The task is to find the biaxial strain in the (0001) plane at which Au5Sb (R32) has a strain normal to the plane of −1.456 %, within 0.200 %. I use PBEsol calculations in CP2K for it. The available runs cover -1.6, -0.8, +0.8 and +1.6 %, with nothing in between.

At +1.6 %, the first run comes out at −2.010 %.

The value so far is too low. Since a crystal that is stretched in a plane usually gets thinner across it, I move to −0.8 %, which gives 1.199 %.

The results at −0.8 % and +1.6 % lie on either side of the target, so +0.8 % is next. It gives −0.981 %.

Although −1.456 % falls between the results for the neighbouring settings +0.8 % and +1.6 %, neither of them comes within the tolerance, so the search ends without a match. Of the two, +0.8 % comes closest with −0.981 %, and interpolating linearly between them puts the target near +1.17 %.